The volume per atom of GaCuO2 (P6_3/mmc) should come to 11.042 Å³ (tolerance 0.020 Å³). The biaxial strain in the (0001) plane is varied, and each setting is calculated with MACE-MPA-0+D3(BJ) in MACE 0.3.16. The available settings are -0.8, 0, +0.8 and +1.6 %, and no others can be run.

The first setting tried is +0.8 %, which gives 11.314 Å³. Stretching a crystal usually gives it more volume. With the value too high, that points to -0.8 % as the next setting. Result: 11.035 Å³.

That is within the tolerance of the target, so the search stops here. An interpolated estimate for exactly 11.042 Å³ is about -0.760 %.